The aim of this search is a density of 5.84 g/cm³ within 0.10 g/cm³ among 9 crystals of space group Cccm. The density of each candidate was calculated individually with PBE in the unnamed plane-wave code.

The mean atomic mass of each candidate is already known and is listed in the following table.

| candidate | mean atomic mass (u) |
|---|---|
| RbH2 | 29 |
| Ge | 73 |
| Si2Sb | 59 |
| P | 31 |
| TaH | 91 |
| CuO | 40 |
| B | 11 |
| AlFe | 41 |
| SnTe | 123 |

Earlier results for crystals of space group Cccm show that those with a higher mean atomic mass mostly have a higher density. I used this to guide the choice of the next candidate. The first candidate is B, whose density comes out as 2.27 g/cm³. Since the result falls short of the target, the next candidate has a higher mean atomic mass. I took CuO (40 u) and obtained 5.90 g/cm³. That is within the tolerance of the target, and I stopped the search at this crystal.